One at a time, 12 crystals that contain germanium are calculated with MACE-MPA-0 in MACE until one shows a transverse speed of sound of 2.5 km/s, within 0.1 km/s.

Earlier calculations provide the mean nearest-neighbour distance for every candidate, as collected in the following table.

| candidate | structure | mean nearest-neighbour distance (Å) |
|---|---|---|
| Zr2GeO6 | P-3m1 | 2.11 |
| SiGe2C3 | Cm | 1.79 |
| Sr2GePbO6 | P4/mmm | 2.13 |
| Pt2Ru2Si3Ge | Pm | 2.42 |
| Ca6Ge2SO | C2/m | 2.57 |
| ZrGeO4 | C2/m | 1.86 |
| Ge2CO6 | C2 | 1.56 |
| Si5Ge3Sn2 | R3m | 2.45 |
| Ga2GeS | I-42d | 2.44 |
| Si6GeSnC6 | R3m | 1.95 |
| Pd2PtIrSi2Ge2 | Pm | 2.46 |
| PtIrGe2 | Pmn2_1 | 2.50 |

Among crystals that contain germanium, a larger mean nearest-neighbour distance has mostly gone with a lower transverse speed of sound in earlier results, and this guides the search.

1. First comes SiGe2C3, with a transverse speed of sound of 3.7 km/s.
2. Too high a result calls for a larger mean nearest-neighbour distance, and Pt2Ru2Si3Ge, with 2.42 Å, gives 2.5 km/s.

Since this is within the tolerance of the target value, this crystal is the one that was looked for, found after two runs.